We want to find the pressure at which the volume per atom of Cs2AgBiBr6 (Fm-3m) reaches 20.59 Å³, within 0.60 Å³. To answer this, we run PBE calculations in the unnamed plane-wave code. Keep in mind that runs are possible at -2, -1, 0, 1.8, 4.2, 9, 18, 45 and 60 GPa and at no other settings.

We start with 4.2 GPa and obtain 32.92 Å³. The result is too high. Physics helps with the next choice here: pressure lowers the volume per atom. Following this, we move to 18 GPa, which gives 26.78 Å³. A straight line through the last two runs reaches the target at about 31.9 GPa. The nearest setting available is 45 GPa, which gives 22.10 Å³. A linear estimate from the last two runs points to about 53.7 GPa. The nearest setting we can use is 60 GPa, and it gives 20.62 Å³. With this, the target of 20.59 Å³ is met within the tolerance, and we stop.